**How the pressure can be chosen to give Sr3ZrHfTiO9 (Amm2) a set lattice parameter c**

For Sr3ZrHfTiO9 (Amm2), we look for the pressure that brings the lattice parameter c to 17.039 Å, allowing a deviation of 0.030 Å, and we do so by running PET-OMAD-S calculations in UPET. The only settings at which we can run the calculation are 0, 5, 10 and 20 GPa.

The first run, at 0 GPa, gives 17.203 Å. To correct a value that is too high, we use the fact that pressure usually shortens the lattice parameters. It points to 10 GPa as the next setting, for which we find 16.895 Å. A straight line through the last two runs reaches the target at about 5.3 GPa. The nearest available setting is 5 GPa, which gives 17.038 Å. The result therefore lies close enough to the target of 17.039 Å, and we stop after three runs.